Calculations in UPET 0.3.1 with PET-OMAD-S are used here. They should find the share of Si replaced by Pb at which Si3GeSnC3 (Cm) reaches a lattice parameter a of 7.38 Å, within 0.05 Å. We may pick from 0, 33.3, 66.7 and 100 %. No other setting can be run.

First try: 33.3 %. This gives 6.85 Å. This falls short of the target. A single point cannot show the way. At 100 %, the second run gives 7.78 Å. Next comes a linear estimate. The last two runs point to about 71 %. At 66.7 %, the closest setting, the result is 7.40 Å. This is within the tolerance. The search ends.